Elastic constant C13 across a set of crystals that contain selenium

The aim is to find, among 15 crystals that contain selenium, one with an elastic constant C13 of 134.83 GPa within 2.00 GPa. Candidates are calculated one after the other with PBEsol in the unnamed code.

Earlier calculations give the volume per atom for every candidate, as shown in the following table.

| candidate | volume per atom (Å³) |
|---|---|
| MgCd5Se3S3 (P3m1) | 26.01 |
| MgHfSe3 (R-3) | 23.41 |
| Mg2Cd4SeS5 (P3m1) | 24.53 |
| MgPb2SeS2 (P-3m1) | 23.79 |
| Mg3TeSeS (P3m1) | 27.09 |
| Zn4CdSe2S3 (R3m) | 21.50 |
| Cd4HgTe3Se2 (R3m) | 31.79 |
| Zn2CdHgSe4 (R3m) | 25.33 |
| Pb4TeSe2S (P3m1) | 36.08 |
| TaSeN (P4/nmm) | 13.65 |
| HgAsSe2 (R-3m) | 22.27 |
| ZnCu2SiSe4 (I-4) | 20.73 |
| Li2HgSiSe4 (I-42m) | 23.51 |
| K3NaSe2O8 (P-3m1) | 15.90 |
| Mg3Zn3Se2S4 (P3m1) | 21.95 |

For crystals that contain selenium, earlier results indicate that the elastic constant C13 is mostly lower where the volume per atom is larger. The choice of candidates follows this.

A first calculation for MgHfSe3 gives 43.59 GPa. This lies below the target. With its smaller volume per atom of 13.65 Å³, TaSeN is calculated next and gives 135.02 GPa. The crystal matches the target value 134.83 GPa within the tolerance, which ends the search.